Biaxial strain in the (110) plane needed to reach a target mean nearest-neighbour distance in CoSi2 (fluorite)

The task is to find the biaxial strain in the (110) plane at which CoSi2 (fluorite) has a mean nearest-neighbour distance of 2.3121 Å, to within 0.0004 Å. The calculations use PBEsol in GPAW 26.7.0. Keep in mind that runs exist only for 0, +1, +2 and +3 %, so the answer must be one of these settings.

We begin at 0 %, where the calculation gives 2.3065 Å. The value so far is too low. Since stretching a crystal usually moves its atoms apart, the next setting to try is +2 %, which gives 2.3120 Å. This is within the tolerance, so the search ends here.